Work function of ZrSnTe4 (single layer) as a function of biaxial strain in its plane

The question addressed here is at which biaxial strain in its plane the work function of ZrSnTe4 (single layer) comes to 5.27 eV, allowing a deviation of 0.01 eV. Calculations with PBEsol, run in VASP 6.6.1, are used to answer it. The settings available for runs are -0.8, 0, +0.8 and +1.6 %, and each run uses exactly one of them.

The search begins at 0 %, where the result is 5.20 eV. Being too low, this first value calls for a second run to find the direction. At -0.8 % the result is 5.13 eV.

From a straight line through the previous two points, the target should lie at about +0.80 %. The run at +0.8 %, the closest setting available, returns 5.26 eV. The result falls within the tolerance around the target 5.27 eV, which ended the search after three runs.

For reference, the following table gives each of these runs in the sequence in which they were performed.

```
strain (%)  work function (eV)
0                         5.20
-0.8                      5.13
0.8                       5.26
```